I looked for the pressure at which SnAs (rock salt) has a density of 7.022 g/cm³, allowing 0.020 g/cm³ either way, using PBEsol in ABINIT 10.8.3. As it stands, we can compute results at 0, 1.5, 3 and 4.5 GPa and at no other settings.

A first run at 0 GPa gave a value of 6.887 g/cm³.

With the result too low, I relied on the fact that pressure raises the density. That points towards 3 GPa, which gave 7.149 g/cm³.

Drawing a straight line through the last two results, one arrives at about 1.5 GPa. The closest setting available is 1.5 GPa, and it gave 7.022 g/cm³.

As this is within the tolerance, no further runs were needed. The search took three runs in total.